The task is to find, among 12 films that contain lithium, one with a work function within 0.1 eV of 7.9 eV. Each candidate requires a separate PBE calculation in Quantum ESPRESSO. The table lists the mean nearest-neighbour distance of each candidate as obtained in earlier calculations.

```
candidate         crystal structure                     film  mean nearest-neighbour distance (Å)
LiCuPd2(110)                Heusler                    6.4 Å                               2.5476
LiCd(111)                     Fd-3m                   11.6 Å                               2.8391
LiNi2AgP2(100)                    –   8 Å, Ag at the surface                               2.3129
Li2La3Ga4(10-11)                  –   9 Å, Li at the surface                               2.7941
Li2CuGe(110)                  F-43m                    8.5 Å                               2.4823
LiFeF4(100)                    Cmmm                    9.7 Å                               1.8795
LiInCdNi(110)                 F-43m                    4.5 Å                               2.6509
Li2NiAuO4(100)                I-4m2                   10.8 Å                               1.9813
Li2GaPTe(110)                     –  10 Å, Li at the surface                               2.5393
LiInO(110)                   P4/mmm                    4.3 Å                               2.1266
LiSn(110)                      P2/m                    5.4 Å                               2.9051
LiMgHgPd(110)                 F-43m                    9.2 Å                               2.7665
```

For films that contain lithium, earlier results indicate that the work function is mostly smaller where the mean nearest-neighbour distance is larger. The search uses this as a guide.

Li2CuGe(110) is calculated first. Its work function is 3.9 eV.

The result falls short of the target. The next candidate has a smaller mean nearest-neighbour distance: LiFeF4(100) (1.8795 Å), giving 7.9 eV.

This is the crystal sought. The search is complete after two runs.